The objective was a minimum direct gap of 1.99 eV (tolerance 0.02 eV) for AuBr (P4_2/ncm), adjusted through the number of layers. Runs were done in GPAW with PBEsol+D3(BJ). The crystal structures had been relaxed with r2SCAN+D3(BJ) beforehand. Only the settings 1, 2, 3 and 4 layers were available for runs.

At 4 layers, the initial run yielded 1.56 eV.

The initial setting was at one end of the range, and the result was too low. All remaining candidates lay on one side of it. The next run used 3 layers and gave 1.59 eV.

The last step went the right way but not far enough, so the next run was at 2 layers. It gave 1.69 eV.

The change was in the right direction but too small. A run further on, at 1 layer, gave 1.98 eV.

This satisfied the target value, 1.99 eV, within the tolerance. The search was stopped after four runs.